Setting the biaxial strain in the (100) plane to match a wanted volume per atom for Sc6GaN7 (Immm)

This search looks for the biaxial strain in the (100) plane that brings the volume per atom of Sc6GaN7 (Immm) to 10.946 Å³ within 0.020 Å³, using UPET with PET-MAD-S 1.6. The set of settings that can be run is fixed to -1, -0.5, 0, +0.5 and +1 %.

The first run, at +0.5 %, gives 11.116 Å³. Running 0 % next gives 11.028 Å³. This setting was chosen because the value was too high and stretching a crystal usually gives it more volume. Going by a straight line through the two latest results, the target should be at roughly -0.47 %. So we take -0.5 %, the nearest available, and obtain 10.942 Å³. This meets the target within the tolerance. The search took three runs in total.